**Searching chlorine-doped crystals for a target change in volume per atom**

Among 13 chlorine-doped crystals, we search for a change in volume per atom of 3.0 %, with a tolerance of 0.2 %. The change in volume per atom is calculated for one candidate after another, with r2SCAN in the unnamed plane-wave code.

Below is the distance to the site's neighbours of each candidate. These numbers are from earlier calculations.

```
candidate  crystal structure                      defect  mean distance to neighbours (Å)
Ba2LaRuO6                P-1  Cl-doped, cell of 40 atoms                           2.3994
ZnAlNO                Pmc2_1  Cl-doped, cell of 32 atoms                           2.3163
ZnAg2SiO4                 Pc  Cl-doped, cell of 32 atoms                           2.2035
KYS2                    R-3m  Cl-doped, cell of 52 atoms                           2.9348
CsAuBr3               I4/mmm  Cl-doped, cell of 30 atoms                           2.3223
La2Si2O7              P2_1/m  Cl-doped, cell of 44 atoms                           2.0945
TiNbS4                  Cmmm  Cl-doped, cell of 24 atoms                           2.7467
Ge                  P6_3/mmc  Cl-doped, cell of 72 atoms                           2.7609
Hf2TiNbC4               C2/m  Cl-doped, cell of 32 atoms                           2.5082
La3GaO                 Pm-3m  Cl-doped, cell of 40 atoms                           2.6790
Ni3Se4                  C2/m  Cl-doped, cell of 28 atoms                           2.5114
CsOs2O6                Fd-3m  Cl-doped, cell of 36 atoms                           2.4381
ZrTiO4                Pmc2_1  Cl-doped, cell of 24 atoms                           2.7565
```

For chlorine-doped crystals, earlier results show that the distance to the site's neighbours and the change in volume per atom mostly move in opposite ways. So a larger distance to the site's neighbours points to a smaller change in volume per atom. I chose candidates with this in mind. First we calculate Cl-doped TiNbS4. It gives 1.0 %. The result is below the target. The next candidate should have a smaller distance to the site's neighbours. We choose Cl-doped Hf2TiNbC4, at 2.5082 Å. It gives 3.0 %. That matches the target of 3.0 % within the tolerance. The search ends with this crystal.